At what share of Si replaced by Ge does PtSi (Pnma) have a lattice parameter c of 6.006 Å, within 0.010 Å? This is determined by calculation, using PET-OMat-S in UPET. Runs are limited to 0, 25, 50, 75 and 100 %, and no intermediate settings are available.

Starting at 0 %, the value obtained is 5.947 Å.

The first result, taken at the end of the range, falls short of the target. That leaves settings on one side only, and 25 % is tried next, giving 6.009 Å. The result is within tolerance of the target of 6.006 Å, and the search closes here.